This part of the data set asks at which biaxial strain in the (0001) plane the c-axis Drude plasma energy of IrSn (NiAs type) reaches 5.221 eV, within 0.005 eV. The answer comes from calculations with PBEsol in VASP. Calculations exist at -1.6, -0.8, 0, +0.8 and +1.6 %. Settings in between were not run.

A first run is made at +1.6 %. It gives 5.026 eV. The search started at one end of the available settings. That first value is too low, so the remaining candidates all lie on one side, and 0 % comes next. Its result is 5.146 eV.

Drawing a straight line through the last two results puts the target near -1.00 %. The closest setting that can be used is -0.8 %, and it gives 5.222 eV. This is within the tolerance, and the search ends after three runs.